Looking among crystals of space group P4/mmm that contain sulfur for a given formation energy

Question: which of the 9 crystals of space group P4/mmm that contain sulfur has a formation energy of −1.15 eV/atom, within 0.10 eV/atom? I calculate the formation energy with r2SCAN in GPAW, one candidate at a time.

From earlier calculations I already have the mean nearest-neighbour distance of each candidate:

```
candidate   mean nearest-neighbour distance (Å)
In2TeS                                   2.9713
BaHfSO2                                  2.3765
SnPbTeS                                  3.0863
Pb4Se3S                                  3.0353
MgZnS2                                   2.5672
Li2BiSbS4                                2.6793
Ge3SnTe2S2                               2.8513
HgSnTeS                                  2.8488
LaTiSO2                                  2.2398
```

In earlier results for crystals of space group P4/mmm that contain sulfur, mean nearest-neighbour distances and formation energies mostly rise together, a larger mean nearest-neighbour distance with a higher formation energy. That guides which candidate I try. I start with Pb4Se3S: −0.67 eV/atom. Since the value is too high, I pick Ge3SnTe2S2, whose mean nearest-neighbour distance is smaller at 2.8513 Å. Result: 0.00 eV/atom. Against the rule of thumb, Ge3SnTe2S2 takes me further from the target. The mean nearest-neighbour distance alone does not decide it, and I go on. Since the value is too high, I pick MgZnS2, whose mean nearest-neighbour distance is smaller at 2.5672 Å. Result: −1.18 eV/atom. This crystal meets the target of −1.15 eV/atom, and the search is over.